For Mg (hcp), the mean nearest-neighbour distance depends on share of Mg replaced by Al. Which value gives 2.8390 Å, within 0.0100 Å? PBE calculations in GPAW decide. We may pick from 0, 37.5, 62.5, 87.5 and 100 %. No other setting can be run.

Run one is at 37.5 %. It yields 2.9971 Å. Above target. To learn which way to move, a second run is made at 62.5 %. It gives 2.9045 Å. Draw a straight line through the last two results. It hits the target at about 80 %. We run the nearest setting, 87.5 %, and get 2.8662 Å. The change helped, but the target is not reached yet. Next is 100 %, further along. It gives 2.8354 Å. This is within the tolerance. The search ends.